## Matching a wanted effective electron mass within a set of crystals of three elements

We look for an effective electron mass of 0.51 mₑ, within 0.05 mₑ, among 14 crystals of three elements. Each candidate is calculated separately. The method is PBEsol, the unnamed program. The table shows the minimum direct gap for each candidate. These values come from earlier calculations.

```
candidate          minimum direct gap (eV)
Ga4As3P (Amm2)                        0.70
Li2AuCl3 (P-3m1)                      1.86
SrCa2F6 (P-3m1)                       7.21
AgBiF4 (Cmmm)                         1.54
In5AsP4 (I-4)                         0.37
Al7Sb3As4 (R3m)                       0.49
TaSbO5 (P2/m)                         1.59
CdSiAs2 (I-42d)                       0.60
MgTiO3 (R3c)                          3.65
LiBiO3 (R-3)                          1.47
Si3GeO8 (C2)                          4.76
Na5BrCl4 (I4/mmm)                     4.64
Al2InP3 (P3m1)                        1.84
La5YO9 (Cm)                           3.89
```

Earlier results hold a useful hint for crystals of three elements. Those with a larger minimum direct gap tend to have a larger effective electron mass. So the minimum direct gap guides the search.

We begin with Al7Sb3As4 and obtain 0.11 mₑ.

This is too low. So we pick a crystal with a larger minimum direct gap: Li2AuCl3, with 1.86 eV. It gives 0.46 mₑ.

With this crystal the search is complete.